## Search among crystals of three elements for a set minimum direct gap

This memo tracks a search over 10 crystals of three elements. Target minimum direct gap: 5.464 eV, within 0.080 eV. Runs use MS2 in GPAW, one crystal at a time.

Candidates and their known mean atomic mass:

```
candidate     structure  mean atomic mass (u)
MgIn2S4          spinel                 54.60
TaInPt     half-Heusler                163.62
NaBeBi         P6_3/mmc                 80.33
Mg3Te2Se           P3m1                 67.85
In3AsP2            P3m1                 80.22
Li3BrCl2          P-6m2                 28.60
KNbSe3              R3m                 73.78
KSnSb            P6_3mc                 93.19
Pb2SeS           Pmn2_1                131.36
Ga2AsP            P-4m2                 61.34
```

Earlier results for crystals of three elements show that a higher mean atomic mass mostly goes with a smaller minimum direct gap. This guides the choice.

Start: TaInPt, with a minimum direct gap of 1.067 eV.

Too low. Next is a crystal with a lower mean atomic mass: Ga2AsP, at 61.34 u. It gives 1.484 eV.

Below target. Next candidate: Li3BrCl2, whose mean atomic mass is lower at 28.60 u. Result: 5.454 eV.

This is the crystal that was looked for. The search ends after three runs.